### A crystal with a chosen density among crystals of two elements

For 16 crystals of two elements I look for a density of 4.289 g/cm³, allowing 0.400 g/cm³. The density is calculated in VASP with PBE, one candidate after another. Each candidate's mean atomic mass is given below. These values are known before the search starts.

<table>
<tr><th>candidate</th><th>structure</th><th>mean atomic mass (u)</th></tr>
<tr><td>Si3As2</td><td>Pm-3m</td><td>47</td></tr>
<tr><td>Zn3S2</td><td>Fmm2</td><td>52</td></tr>
<tr><td>PdPt2</td><td>cubic Laves</td><td>166</td></tr>
<tr><td>CaB12</td><td>Im-3m</td><td>13</td></tr>
<tr><td>MgF2</td><td>rutile</td><td>21</td></tr>
<tr><td>SiGe7</td><td>R-3m</td><td>67</td></tr>
<tr><td>TiB5</td><td>Pmmm</td><td>17</td></tr>
<tr><td>Pd2C</td><td>antifluorite</td><td>75</td></tr>
<tr><td>ZrTa</td><td>CsCl type</td><td>136</td></tr>
<tr><td>Be5H</td><td>P-62m</td><td>8</td></tr>
<tr><td>Al2Ni</td><td>C2/m</td><td>38</td></tr>
<tr><td>BeBi3</td><td>P6_3/mmc</td><td>159</td></tr>
<tr><td>MgO</td><td>Amm2</td><td>20</td></tr>
<tr><td>Nb3C5</td><td>P4/mmm</td><td>42</td></tr>
<tr><td>ScAs4</td><td>I4/m</td><td>69</td></tr>
<tr><td>AlCu6</td><td>P4mm</td><td>58</td></tr>
</table>

For crystals of two elements, earlier results show that a higher density mostly comes with a higher mean atomic mass. This guides my choice among the candidates.

SiGe7 comes first and gives 4.763 g/cm³. Since the result lies above the target, I choose a candidate with a lower mean atomic mass. It is AlCu6 (58 u), and the result is 7.227 g/cm³. Contrary to the rule of thumb, AlCu6 lands further from the target. The mean atomic mass evidently does not decide everything, and the search goes on. To bring the value down I take MgO, whose mean atomic mass of 20 u is lower. It yields 3.478 g/cm³. A straight line through the last two results puts the target at a mean atomic mass of about 28 u. Of the candidates left, MgF2 comes nearest with 21 u, and it gives 3.065 g/cm³. With MgF2 the value moved the wrong way, which shows that mean atomic mass is not the only factor. I carry on. To bring the value up I take Al2Ni, whose mean atomic mass of 38 u is higher. It yields 4.476 g/cm³. This crystal fits 4.289 g/cm³, and it ends the search after five runs.